Matching a required volume per atom within a set of crystals that contain oxygen

Search over 11 crystals that contain oxygen for a volume per atom of 25.9 Å³, to within 0.2 Å³. Calculations: r2SCAN in VASP 6.6.1, one crystal at a time. Each candidate's mean atomic mass, known beforehand, is listed below.

```
candidate  structure  mean atomic mass (u)
YMg2NbO6          Cc                  32.6
GeSn3O8         Cmmm                  46.4
LaAgTeO         P3m1                  97.6
Bi2O3           P31c                  93.2
ZrGe2SnO6      Fm-3m                  45.1
SrSn2PbO6      I-42m                  62.8
Na3BiO4         P2/c                  42.7
NbAlO4      P2_12_12                  30.6
NaTi2BiO6       P4mm                  42.4
Hf2N2O            P2                  80.2
HfTaNb2O8       Pmmm                  56.1
```

Earlier results for crystals that contain oxygen show that those with a higher mean atomic mass mostly have a larger volume per atom. Used this to choose the next candidate.

Began with Bi2O3 and got 16.0 Å³. Going to a higher mean atomic mass because the value is too low: LaAgTeO, mean atomic mass 97.6 u, result 26.0 Å³. Match found: this is the crystal that was looked for. Search closed.